The task is to pick out, from 17 crystals of space group Cm that contain sulfur, one with a volume per atom of 23.686 Å³ within 0.200 Å³. The candidates are calculated singly with PET-OMat-S in UPET 0.3.1. Here is the mean atomic mass of each candidate, which we already know:

| candidate | mean atomic mass (u) |
|---|---|
| SiGe2SnS5 | 50.3 |
| ZnCdSeS | 72.2 |
| Zn3Cd3TeSe3S2 | 80.2 |
| GaCuHg2Se3S | 100.4 |
| MgZnCd6Se5S3 | 78.4 |
| Hf4TeSe2S5 | 96.7 |
| Mg4Pb4SeS7 | 76.8 |
| MgZnS2 | 38.5 |
| Cd4Se3S | 89.8 |
| Ge2As2Te4S | 93.1 |
| Mg3Cd3SeS5 | 54.1 |
| Ag2HgSnSe2S2 | 94.6 |
| Sn2Pb3Se3S2 | 116.0 |
| Zn3Cd2Se2S3 | 67.5 |
| Mg2Zn2SeS3 | 44.3 |
| Ge5Te3SeS | 85.7 |
| Zn2Cd3Te2Se2S | 91.3 |

For crystals of space group Cm that contain sulfur, past results suggest that a larger volume per atom usually comes with a higher mean atomic mass. We pick candidates with that in mind.

Starting with Mg4Pb4SeS7, we get a volume per atom of 28.179 Å³. The value is too high, so we went for MgZnS2, which has a lower mean atomic mass of 38.5 u. It gives 21.653 Å³. The straight line through the last two results reaches the target at a mean atomic mass of about 50.4 u, so SiGe2SnS5, with 50.3 u, is next. It comes out at 22.549 Å³. A straight line through the last two results puts the target at a mean atomic mass of about 65.3 u. Of the candidates left, Zn3Cd2Se2S3 comes closest, with 67.5 u, and it gives 23.796 Å³. That matches the target of 23.686 Å³, so this crystal is our answer and the search is done.